### A target work function among films with (111) faces

I wanted one of 12 films with (111) faces with a work function of 5.304 eV, within 0.080 eV. The candidates were calculated one by one with r2SCAN in the unnamed code.

The table below lists the mean nearest-neighbour distance of each candidate, as known from earlier calculations.

\begin{tabular}{lrrr}
\hline
candidate & crystal structure & film & mean nearest-neighbour distance (Å) \\
\hline
InPt3(111) & Cu3Au type & 4.6 Å & 2.755 \\
Th2Pb3Bi3(111) & – & 11 Å, Bi at the surface & 3.324 \\
MnPt3(111) & Cu3Au type & 4.5 Å & 2.720 \\
Co(111) & fcc & 16.2 Å & 2.446 \\
CeAl3(111) & Cu3Au type & 5.0 Å & 2.860 \\
HfRh3(111) & Cu3Au type & 11.2 Å & 2.709 \\
Al2Au(111) & antifluorite & 10.4 Å & 2.566 \\
Rb2SbCl6(111) & Fm-3m & 11.7 Å & 2.738 \\
Ac3La(111) & Cu3Au type & 12.6 Å & 3.732 \\
NaPb3(111) & Cu3Au type & 8.4 Å & 3.373 \\
TiGa3(111) & Cu3Au type & 4.5 Å & 2.682 \\
Fe2Co3Pt15(111) & – & 11 Å, Fe at the surface & 2.686 \\
\hline
\end{tabular}

Earlier results for films with (111) faces show that a larger mean nearest-neighbour distance mostly goes with a smaller work function, so that's a useful guide for picking the next candidate.

I started with Th2Pb3Bi3(111), which gives 4.113 eV. That's too low, so next is a crystal with a smaller mean nearest-neighbour distance: Rb2SbCl6(111), at 2.738 Å. It gives 5.281 eV. This crystal fits 5.304 eV, which means the search is over after two runs.